### Locating the pressure at which RhIrO4 (Cmmm) attains a prescribed maximum zone-centre phonon frequency without LO shift

We ask what pressure brings the maximum zone-centre phonon frequency without LO shift of RhIrO4 (Cmmm) to 784.62 cm⁻¹, allowing a deviation of 4.00 cm⁻¹. The answer is sought through calculations with PET-OMAD-S in UPET. At our disposal are runs at the settings 0, 4, 8, 12 and 16 GPa and at no others, and it is within this set that the answer has to be found.

The first run, at 0 GPa, gives 742.06 cm⁻¹. The search began at an end of the available settings, where the result proved too low. With every remaining option on the opposite side, the natural next step was 4 GPa, and it produced 763.29 cm⁻¹. On a linear estimate based on the last two runs the target lies at roughly 8.0 GPa. Of the settings available, 8 GPa comes closest, and there the result is 783.28 cm⁻¹. The result falls within the tolerance of the target, and the search is complete after three runs.

The table below summarises the full sequence of runs just described, from the first to the last.

```
pressure (GPa)	max. phonon at Γ, no LO shift (cm⁻¹)
0	742.06
4	763.29
8	783.28
```